**Which of the crystals of space group Pn-3m has the wanted density**

Calculations in the unnamed plane-wave code with PBEsol give the density of one candidate at a time. The search covers 13 crystals of space group Pn-3m. The target is 2.667 g/cm³, within 0.200 g/cm³. The table lists the known mean atomic mass of each candidate:

| candidate | mean atomic mass (u) |
|---|---|
| Mg3As2 | 44.55 |
| Mg3ZnSi2 | 32.41 |
| Cu2O | 47.70 |
| In2S | 87.23 |
| Ag2S | 82.60 |
| Zn3P2 | 51.62 |
| Cd3As2 | 97.41 |
| Cu3As2 | 68.10 |
| Al3GaPt2 | 90.14 |
| In2O | 81.88 |
| Cu2Se | 68.69 |
| Pt2SiGe3 | 106.02 |
| Cu2S | 53.05 |

Earlier results for crystals of space group Pn-3m show a trend. Those with a higher mean atomic mass mostly have a higher density. This guides the choice. Candidate one is In2O. Its calculated density is 6.431 g/cm³. Too high. We move to a lower mean atomic mass and pick Mg3As2 (44.55 u). The result is 3.163 g/cm³. Next comes a linear estimate: a mean atomic mass of about 38.88 u. That points to Mg3ZnSi2, whose mean atomic mass is 32.41 u. It gives 2.703 g/cm³. That is close enough to 2.667 g/cm³. The search ends after three runs.